Using PBE in VASP, candidates from 14 crystals of space group Pm that contain germanium are calculated one after another to find a density of states near the Fermi level of 0.58 states/eV per atom, within 0.01 states/eV per atom. Structures used here come from an earlier relaxation with PBEsol.

Each candidate's mean atomic mass, known beforehand, appears in the table below.

| candidate | mean atomic mass (u) |
|---|---|
| NiPt3Si3Ge | 100 |
| PdPt3SiGe3 | 117 |
| PdIrSiGe | 100 |
| Ni3PdSi3Ge | 55 |
| Ru4Si3Ge | 70 |
| PdRu3Si3Ge | 71 |
| Ti3VSi3Ge | 44 |
| Co3PdSi3Ge | 55 |
| CoPdSiGe | 67 |
| CoCuSiGe | 56 |
| HfTiSiGe | 82 |
| CoNi2RuGe4 | 71 |
| NbV3Si3Ge | 50 |
| HfTi3Si3Ge | 60 |

The choice draws on earlier results for crystals of space group Pm that contain germanium: those with a higher mean atomic mass mostly show a lower density of states near the Fermi level.

First in line is Co3PdSi3Ge, whose density of states near the Fermi level is 0.35 states/eV per atom.

With the result too low, Ti3VSi3Ge is chosen for its lower mean atomic mass of 44 u. It yields 0.63 states/eV per atom.

A straight line through the last two results puts the target at a mean atomic mass of about 46 u. Of those left, NbV3Si3Ge comes nearest (50 u), and it gives 0.56 states/eV per atom.

No remaining candidate has a mean atomic mass between 44 u and 50 u, which is where the results so far and the guiding rule put the wanted crystal. The search therefore ends without finding it. The nearest value was 0.56 states/eV per atom, obtained for NbV3Si3Ge.